Calculations with r2SCAN in VASP are used to find, among 13 crystals that contain gold, a crystal whose minimum direct gap equals 1.164 eV to within 0.070 eV. Only one candidate is calculated at a time. The geometries were not relaxed in these calculations but had been optimized earlier with PBE. For all candidates, the mean atomic mass is available beforehand. The values are listed below.

| candidate | structure | mean atomic mass (u) |
|---|---|---|
| ScAuO3 | C2/c | 57.98 |
| AlAuO2 | P6_3/mmc | 63.99 |
| Li7AuO4 | R-3m | 25.80 |
| LiAuO2 | C2/c | 58.98 |
| LiAuS2 | C2/c | 67.01 |
| AuSbS2 | C2/c | 95.71 |
| GaAuO3 | C2/c | 62.94 |
| InAuO2 | P6_3/mmc | 85.95 |
| Cs2Au2IBr5 | Fmm2 | 118.62 |
| AlGaAu2O4 | P-3m1 | 69.33 |
| CsAuI3 | I4/mmm | 142.12 |
| Rb4AuIrC4 | P-3m1 | 77.91 |
| CuAuO | Cmme | 92.17 |

Candidates were chosen with reference to earlier results for crystals that contain gold, which show that a higher mean atomic mass mostly goes with a smaller minimum direct gap.

The calculation for GaAuO3, chosen as the first candidate, gives 1.867 eV. A crystal with a higher mean atomic mass is required because the result lies above the target. InAuO2, with a mean atomic mass of 85.95 u, is calculated next and gives 1.168 eV. As this value lies within the tolerance of the target, the search among the crystals was concluded with this candidate.